### Locating the share of Te replaced by S at which CdTe (zinc blende) reaches the wanted linear thermal expansion coefficient at 300 K

This search fixes the share of Te replaced by S for which CdTe (zinc blende) reaches a linear thermal expansion coefficient at 300 K of 4.94 ×10⁻⁶/K, give or take 0.03 ×10⁻⁶/K. Calculations: PBEsol, VASP 6.6.1. We can run the calculations only at 0, 25, 50 and 75 %.

The run at 75 % gives 4.35 ×10⁻⁶/K.

At the extreme setting tried first, the value is too low, so only one direction is open. The next run takes 50 % and returns 4.93 ×10⁻⁶/K.

That is within the tolerance. The search takes two runs in total.